Finding a suitable maximum zone-centre phonon frequency without LO shift among crystals of three elements

Among 12 crystals of three elements, we look for one with a maximum zone-centre phonon frequency without LO shift of 1037.4 cm⁻¹, within 30.0 cm⁻¹. The maximum zone-centre phonon frequency without LO shift is calculated with PBEsol+U using VASP, for one candidate after another.

We begin with what is already known. Earlier calculations provide the mean nearest-neighbour distance for every candidate, and these values are collected here.

\begin{tabular}{lr}
\hline
candidate & mean nearest-neighbour distance (Å) \\
\hline
MoPbO3 (cubic perovskite) & 2.1530 \\
ZnPbTe2 (P-4m2) & 2.7634 \\
HgSO4 (F-43m) & 1.5894 \\
LaCuO2 (R-3m) & 1.9439 \\
CaMoO3 (cubic perovskite) & 2.1233 \\
FeAsI (Pmn2\_1) & 2.4272 \\
Zn2TeSe (P3m1) & 2.4649 \\
FeSbI (Pmn2\_1) & 2.5369 \\
VCu3Se4 (P-43m) & 2.3559 \\
WMoO6 (Fm-3m) & 1.8944 \\
SrMoO3 (cubic perovskite) & 2.1466 \\
VCu3Te4 (P-43m) & 2.5429 \\
\hline
\end{tabular}

In earlier results for crystals of three elements, the mean nearest-neighbour distance and the maximum zone-centre phonon frequency without LO shift have mostly moved in opposite directions, so that a larger mean nearest-neighbour distance usually means a lower maximum zone-centre phonon frequency without LO shift. We follow this pattern when choosing the next candidate.

The search starts with SrMoO3, which gives 655.2 cm⁻¹. That is too low, so the next candidate should have a smaller mean nearest-neighbour distance: HgSO4, at 1.5894 Å. It gives 1088.0 cm⁻¹. This is above the target. A larger mean nearest-neighbour distance should help. WMoO6 has a mean nearest-neighbour distance of 1.8944 Å, and its result is 1024.1 cm⁻¹. That is close enough to 1037.4 cm⁻¹, and the search ends with this crystal.